Searching films that contain chlorine for a target ionisation energy

Among 10 films that contain chlorine, we look for one with an ionisation energy of 4.67 eV, within 0.08 eV. Each candidate is calculated in turn with SCAN in VASP. Each crystal structure had been relaxed with PBEsol beforehand. The candidates and their band gaps, as found in earlier calculations, are these:

\begin{tabular}{lrrr}
\hline
candidate & crystal structure & film & band gap (eV) \\
\hline
Mg3H2Cl4(100) & – & 7 Å, Cl at the surface & 5.05 \\
RbGeCl3(100) & P2\_1/m & 16.4 Å & 4.09 \\
Na4H2ICl(11-20) & – & 7 Å, I at the surface & 3.88 \\
LiInAsCl(11-20) & R3m & 4.2 Å & 2.39 \\
Mg2AsCl(11-20) & R3m & 10.9 Å & 1.16 \\
Na2HCl(11-20) & – & 7 Å, Cl at the surface & 3.91 \\
Mg3H2I2Cl2(100) & – & 7 Å, I at the surface & 2.87 \\
KTlCl2(10-10) & P-3m1 & 15.0 Å & 4.13 \\
NaCl(001) & rock salt & 14.0 Å & 5.91 \\
Rb2PdCl6(111) & Fm-3m & 11.4 Å & 1.67 \\
\hline
\end{tabular}

Previous work on films that contain chlorine shows that their band gaps and ionisation energies mostly increase together, which guides the selection. For LiInAsCl(11-20), calculated first, the result is 5.60 eV. This is too high, so a crystal with a smaller band gap is next: Mg2AsCl(11-20), with 1.16 eV. It gives 4.66 eV. The search stops here, since this crystal meets the requirement. It took two runs.